Among 12 crystals of space group I4mm, I looked for one with an elastic constant C12 of 50.91 GPa (within 4.00 GPa), calculating the candidates one after another with PET-OMat-S in UPET. The candidates and their volumes per atom, as obtained in earlier calculations, are as follows:

```
candidate     volume per atom (Å³)
TiCoRuSi6                    14.76
GaCuSn                       18.90
LuCo2GeSn                    17.31
CoPtRuSi6                    14.75
CoNiRuSi6                    13.79
Ta2V2Si4As3P                 15.13
CoPdRuSi6                    14.71
CeCo2GeSn                    18.33
BaZn3Ga                      22.76
LaZnNi2Si                    16.99
Co3NiRu                      11.62
ZrHfCrN3                     11.12
```

Since earlier results for crystals of space group I4mm show that a larger volume per atom mostly comes with a lower elastic constant C12, that relation is used to decide which candidate to try. For the first candidate, BaZn3Ga, the calculated elastic constant C12 is 13.07 GPa. As the result lies below the target, the search continues with GaCuSn, where the volume per atom is smaller at 18.90 Å³, and obtains 51.32 GPa. Since this meets the target value 50.91 GPa, the search is finished.